The band gap of HgTe (zinc blende) as a function of thickness of a film with (110) faces

The task is to find the thickness of a film with (110) faces at which HgTe (zinc blende) has a band gap of 0.710 eV, to within 0.040 eV. Calculations with PBE, run in Quantum ESPRESSO, are used for this. Calculations are available only at the following settings: 4.7, 7.1, 9.4 and 11.8 Å.

At 11.8 Å, the starting point, the result is 0.331 eV. Since the first run sat at the end of the available range and fell short of the target, the remaining candidates all lie on one side. 9.4 Å is taken next and yields 0.592 eV. Since the last step did not go far enough, the search proceeds to 7.1 Å, where the result is 0.687 eV. The result lies within the tolerance of the target value, and the search stops after three runs.